This search looks for the biaxial strain in the (001) plane at which the effective hole mass of SiO2 (rutile) comes to 1.24 mₑ, within 0.01 mₑ, using PBE in the unnamed code. Our setup supports runs at -2, -1, 0 and +2 % only.

A first run at 0 % returns 1.33 mₑ. To find the direction after a result above the target, we run at −2 % and obtain 1.20 mₑ.

From a linear estimate on the last two points, the target lies at about −1.4 %. The run at the nearest setting, −1 %, gives 1.24 mₑ. This lies within the tolerance of the target, so the search ends here.